**Adjusting the pressure to obtain the required density in ZrCdAu6Se6 (R3)**

This section determines, by PBEsol calculations in VASP 6.6.1, the pressure that brings the density of ZrCdAu6Se6 (R3) to 10.04 g/cm³ with a tolerance of 0.10 g/cm³. It should be borne in mind that the workflow permits runs at 0, 2, 4 and 6 GPa alone.

A first calculation at 0 GPa returns 9.10 g/cm³. It is known that pressure raises the density. With the present value too low, the search therefore moves to 2 GPa, which returns 10.07 g/cm³. This is within tolerance of the target, so the search ends here.